We determine, with PBE in VASP 6.6.1, the strain along [001] under uniaxial stress at which Mg7Ta (Fm-3m) attains a volume per atom of 21.12 Å³ to within 0.01 Å³. Calculations are available only at 0, +1, +2 and +3 %.

The first run, at 0 %, gives 21.07 Å³. With the value too low, the next step follows from physics: stretching a crystal usually gives it more volume. Hence +1 %, giving 21.12 Å³. The result lies within tolerance, so the search stops after two runs.